For InP (zinc blende), which biaxial strain in the (001) plane brings the density to 4.773 g/cm³, within 0.004 g/cm³? We calculate it with Vashishta, using LAMMPS. The available runs are at -1, -0.5, 0, +0.5 and +1 % only.

Starting from 0 %, we obtain 4.792 g/cm³.

The value so far is too high. Since stretching a crystal usually lowers its density, the next setting to try is +0.5 %, and it gives 4.771 g/cm³.

That is inside the tolerance. No further runs are needed.